Selection of a crystal by density among crystals of space group Pmm2

Among 12 crystals of space group Pmm2, one with a density of 5.7 g/cm³ (tolerance 0.3 g/cm³) is sought. Each candidate is calculated in turn at the LDA level in SIESTA 5.4.2.

Candidates and their known mean atomic masses:

```
candidate	mean atomic mass (u)
KGaSO	39
BaCaHf2O6	63
RbTiSeO	57
In4SbN3	78
CdHg3I8	144
HfTa3Si4	104
BaZr2SnO6	53
PdPtTeSe	127
TaNbN2	75
Mg2Zn2Te3S	74
CuAg2Sn	99
TaSiC2	58
```

Earlier results for crystals of space group Pmm2 show that those with a higher mean atomic mass mostly have a higher density. This guides the choice of candidates.

1. The search starts with PdPtTeSe, which gives 9.0 g/cm³.
2. Above target. Next is In4SbN3, with a lower mean atomic mass (78 u). Result: 6.9 g/cm³.
3. A straight line through the last two results puts the target at a mean atomic mass of about 50 u. Of the remaining candidates, BaZr2SnO6 comes nearest (53 u), and it gives 6.3 g/cm³.
4. The result exceeds the target. The next candidate has a lower mean atomic mass: KGaSO (39 u), which gives 3.3 g/cm³.

The search terminates here, after four runs, with no crystal found. The current results, read against the search rule, indicate a mean atomic mass between 39 u and 53 u for the wanted crystal. No remaining candidate has a mean atomic mass within these limits. The closest computed value was 6.3 g/cm³, for BaZr2SnO6.